For Ca6SbAsN2 (Fm-3m), we look for the biaxial strain in the (110) plane at which the density comes to 3.58 g/cm³, allowing 0.01 g/cm³ either way. We use PET-OMat-S in UPET 0.3.1 for each calculation. One practical point before we go on: calculations can be done only at -2.4, -1.2, 0, +1.2 and +2.4 %.

We start at 0 % and get 3.44 g/cm³. Our result is too low, so we need to move the setting. We know that stretching a crystal usually lowers its density. That points us to -1.2 %, which gives 3.51 g/cm³.

With a straight line through the two latest results, we expect the target near -2.4 %. The nearest setting we have is -2.4 %, and there we get 3.58 g/cm³. This result is within the tolerance, and we are done after three runs.

The table below lists every run described above, in the order in which it was made.

```
strain (%)  density (g/cm³)
0                      3.44
-1.2                   3.51
-2.4                   3.58
```